Locating the biaxial strain in the (001) plane that gives ZnIn2Te4 (I-4) a chosen in-plane stress

For ZnIn2Te4 (I-4), the question is which biaxial strain in the (001) plane gives an in-plane stress of 0.27 GPa, to within 0.05 GPa. It is answered with LDA calculations in GPAW. Runs can be performed only at -1, -0.5, +0.5 and +1 %.

First run: 0.49 GPa at +1 %. With the result too high and given that more stretching needs more tensile stress, the search moves to +0.5 %: 0.25 GPa. This is within the tolerance, so the search ends. An exact value of 0.27 GPa would lie at roughly +0.542 %, interpolated between runs.